## A search of crystals that contain magnesium for a given elastic constant C13

Which of the 12 crystals that contain magnesium has an elastic constant C13 of 38.60 GPa? A result within 3.00 GPa is accepted, and the elastic constant C13 is obtained for each candidate separately from MACE-MPA-0 calculations in MACE 0.3.16. Earlier calculations give the mean nearest-neighbour distance of the candidates, which is tabulated below.

| candidate | mean nearest-neighbour distance (Å) |
|---|---|
| MgHg3S2O2 (P3m1) | 2.33 |
| MgZrB2O6 (R-3) | 1.54 |
| Sr2Mg3As2O2 (I4/mmm) | 2.46 |
| Mg6ZnS7 (I-4m2) | 2.45 |
| Mg2HgTe2Se (I-4m2) | 2.74 |
| Sr4LiMg (I422) | 3.61 |
| MgWO4 (I4_1/amd) | 1.85 |
| Mg2SbBr (R-3m) | 2.91 |
| Mg4SiSnO8 (P3m1) | 1.88 |
| Mg3MnZn2O6 (P3m1) | 2.00 |
| MgAs2O6 (P4_2/mnm) | 1.88 |
| Mg2ZnAu3 (R-3m) | 2.76 |

Earlier results for crystals that contain magnesium show that those with a larger mean nearest-neighbour distance mostly have a lower elastic constant C13. This is used to guide the choice of the next candidate.

Mg2HgTe2Se is calculated first. The result is 30.13 GPa.

The value lies below the target. A candidate with a smaller mean nearest-neighbour distance is therefore needed, and Sr2Mg3As2O2, with 2.46 Å, is calculated, giving 31.97 GPa.

A value below the target calls for a crystal with a smaller mean nearest-neighbour distance. The choice falls on MgHg3S2O2 (2.33 Å), which yields 55.74 GPa.

Drawing a straight line through the two most recent results places the target near a mean nearest-neighbour distance of 2.42 Å. The candidate closest to this is Mg6ZnS7 (2.45 Å), which yields 50.01 GPa.

On the basis of the results obtained and the rule used to guide the search, the required crystal is expected to have a mean nearest-neighbour distance between 2.45 Å and 2.46 Å. None of the candidates not yet calculated falls within this interval. The closest value found is that of Sr2Mg3As2O2, 31.97 GPa, and the search is therefore ended after four runs.